This section seeks the pressure for which TaCrC2 (P-6m2) attains a mean nearest-neighbour distance of 2.030 Å, allowing a deviation of 0.002 Å. The mean nearest-neighbour distance is calculated with CHGNet 0.3.0 using the chgnet package. Runs were possible at 0, 5, 10 and 20 GPa only, and the discussion below is confined to these settings.

A first run is made at 0 GPa, yielding 2.040 Å. At 5 GPa, the calculation gives 2.029 Å. This setting was selected because the preceding value was too high and because pressure usually brings the atoms closer together.

The deviation from the target is within the tolerance. The search is accordingly complete after two runs. An interpolation between the runs places the exact value of 2.030 Å at approximately 4.55 GPa.